# Target volume per atom for Sc3AlO6 (R3): search over share of Sc replaced by Ga

Using MACE with MACE-MPA-0, we vary the share of Sc replaced by Ga for Sc3AlO6 (R3) until its volume per atom comes to 10.14 Å³, within 0.07 Å³. The available runs cover 0, 33.3, 66.7 and 100 % and no other settings.

The search begins at 0 %, which gives 11.06 Å³. Run one was made at the edge of the available settings. Its value was too high, which leaves settings on one side only. Setting 66.7 % comes next and gives 10.15 Å³. With this, the target is met and the search is complete.